Finding the pressure that gives Si3GeO8 (Fmm2) a target mean nearest-neighbour distance

We look for the pressure at which Si3GeO8 (Fmm2) has a mean nearest-neighbour distance of 1.598 Å, within 0.002 Å, using PBEsol calculations in VASP 6.6.1. Calculations are available only at the following settings: 0, 3, 6 and 12 GPa.

We start at 0 GPa and obtain 1.620 Å. The value so far is too high. Since pressure usually brings the atoms closer together, the next run moves to 6 GPa, which gives 1.599 Å. This lies within the tolerance of the target, so the search ends after two runs.